## Matching a target effective hole mass within a set of crystals of space group C2/m

The question is which of 12 crystals of space group C2/m reaches an effective hole mass of 1.2 mₑ within 0.1 mₑ. Calculations with r2SCAN in VASP 6.6.1 address one candidate at a time. Earlier calculations give the following values of minimum direct gap for the candidates.

```
candidate  minimum direct gap (eV)
LiGaSiO4                      4.37
ZnSn2O3                       1.99
YGaN2                         2.21
Y5Al3N8                       1.52
K2BrCl                        5.26
Li2ScAsS4                     2.09
Cs2GeSe3                      2.14
LiAsSe2                       0.49
Sc6AlInN8                     0.99
Li2YScS4                      2.30
ThTi2O6                       3.71
Ca2HgC3N6                     2.14
```

For crystals of space group C2/m, earlier results indicate that minimum direct gaps and effective hole masses mostly rise together. Candidates are chosen accordingly.

YGaN2 is calculated first: 0.6 mₑ. That is too low. Next comes a crystal with a larger minimum direct gap: LiGaSiO4, at 4.37 eV. It gives 1.7 mₑ. From a straight line through the last two points, the target corresponds to a minimum direct gap of about 3.39 eV. ThTi2O6, at 3.71 eV, comes nearest among those left and yields 1.3 mₑ. With a target of 1.2 mₑ, this crystal meets the criterion, and no further crystals are needed.